The task is to find a crystal with an elastic constant C11 of 465.2 GPa, within 10.0 GPa, among 9 crystals of space group I4mm. Each candidate is calculated separately with PET-MAD-S 1.6 in UPET.

Earlier calculations give the formation energy of every candidate. These values are collected in the following table.

```
candidate  formation energy (eV/atom)
AlGaInP3                       -0.197
ZrHf2C2N                       -1.430
AlGaInN3                       -0.418
BaCu2AsP                       -0.641
AlGaInAs3                      -0.172
AlGaInSb3                      -0.007
LaScInN3                       -1.134
Ti2VC2N                        -1.209
VSiGe                          -0.183
```

Among crystals of space group I4mm, a higher formation energy has in earlier results mostly gone together with a lower elastic constant C11. The search draws on this tendency.

1. Starting with VSiGe, we obtain 236.8 GPa.
2. Since the value is too low, the next candidate should have a lower formation energy. For Ti2VC2N (-1.209 eV/atom), the result is 460.4 GPa.

With this result the target is met within the tolerance. This crystal is the answer, and the search took two runs.